### Screening crystals of space group P4/mmm that contain palladium for a target linear thermal expansion coefficient at 300 K

Among 11 crystals of space group P4/mmm that contain palladium, the aim is a linear thermal expansion coefficient at 300 K of 12.47 ×10⁻⁶/K within 0.10 ×10⁻⁶/K. Candidates are calculated one after another with PET-OMAD-S in UPET.

From earlier calculations, the Debye temperature of every candidate is already known, as listed below.

\begin{tabular}{lr}
\hline
candidate & elastic Debye temperature (K) \\
\hline
LiScPd2 & 327.95 \\
PdRu & 443.33 \\
VPd & 484.86 \\
AuPd & 203.13 \\
K2PdBr4 & 142.31 \\
PdPt & 249.09 \\
TaPd & 325.15 \\
PdRh & 397.61 \\
AgPd & 274.62 \\
PdIr & 370.12 \\
Hg2Pd & 170.68 \\
\hline
\end{tabular}

Earlier results for crystals of space group P4/mmm that contain palladium show that those with a higher Debye temperature mostly have a smaller linear thermal expansion coefficient at 300 K. This guides the choice of candidates.

The search begins with PdRu, which gives 10.13 ×10⁻⁶/K. With the value below the target, PdRh is tried next for its lower Debye temperature of 397.61 K. The result is 10.61 ×10⁻⁶/K. The last two results, joined by a straight line, point to a Debye temperature of about 220.44 K. Taking AuPd (203.13 K), the closest remaining, gives 12.41 ×10⁻⁶/K. The target of 12.47 ×10⁻⁶/K is met within the tolerance by this crystal, and no further candidates are needed.